We look for the pressure at which TaSbO5 (I4mm) has a mean nearest-neighbour distance of 1.859 Å, within 0.003 Å, using PBEsol in CP2K 2026.2. Runs are possible only at the following settings: 0, 5, 10, 15 and 20 GPa.

Starting at 5 GPa, we get 1.877 Å. The current result is too high. We know that pressure usually brings the atoms closer together, so we move to 15 GPa, and the value there is 1.845 Å. A straight line through the two latest results hits the target at about 10.6 GPa. The closest setting is 10 GPa, with a result of 1.859 Å. This result is close enough to 1.859 Å, so we stop here.